Calculations with EAM in LAMMPS locate the biaxial strain in the (001) plane that brings the density of FeCoNiPd (P2/m) to 9.427 g/cm³, within 0.009 g/cm³. The runs are restricted to -0.5, 0, +0.5 and +1 %.

At 0 % the result is 9.487 g/cm³.

The result is too high, and because stretching a crystal usually lowers its density, the correction points toward +1 %. The run there gives 9.366 g/cm³.

A linear estimate places the target at about +0.50 %. The run at the nearest setting, +0.5 %, yields 9.425 g/cm³.

This is within the tolerance of the target, and the search ends.